At which biaxial strain in the (110) plane does the in-plane stress of MgAg2SnSe4 (I-42m) reach −0.6 GPa, within 0.1 GPa? We answer this with r2SCAN calculations in VASP 6.6.1. Only the settings -1.5, -0.75, +0.75 and +1.5 % are available for runs.

Starting at +0.75 % gives 0.6 GPa.

The value so far is too high. Since more stretching needs more tensile stress, the next run uses −0.75 %. It gives −0.6 GPa. The result lies within the tolerance, and the target of −0.6 GPa is met after two runs.